Calculations with PET-OMAD-S in UPET 0.3.1 were run one candidate at a time to find which of 13 crystals that contain magnesium had an elastic constant C13 of 56 GPa, within 3 GPa. We started from the volume per atom of the candidates, which earlier calculations had already provided, as given below.

| candidate | structure | volume per atom (Å³) |
|---|---|---|
| La6MgIn | P4/mmm | 31.22 |
| MgCdGe2O6 | R3 | 10.54 |
| NaMgAs | P4/nmm | 22.78 |
| MgZr2BrN3 | P4/mmm | 14.09 |
| LiMgSn | P6_3/mmc | 21.57 |
| Mg2HgS3 | P3m1 | 23.43 |
| MgZn2CdS4 | I-42m | 21.32 |
| MgO | wurtzite | 11.90 |
| Mg2AsI | R3m | 31.16 |
| CsKMgSe2 | P-4m2 | 33.39 |
| MgHgS2 | P3m1 | 23.87 |
| MgSe | R3m | 26.15 |
| MgIn2GeN4 | I-4 | 13.52 |

For crystals that contain magnesium, earlier results had shown that the volume per atom and the elastic constant C13 mostly moved in opposite directions, with a larger volume per atom giving a lower elastic constant C13. We relied on this when choosing. The search began with MgHgS2. Its elastic constant C13 was calculated as 41 GPa. The value fell short of the target, so the search turned to a crystal with a smaller volume per atom, MgZn2CdS4 at 21.32 Å³. The result was 57 GPa. This crystal met the requirement, and no further candidates were checked.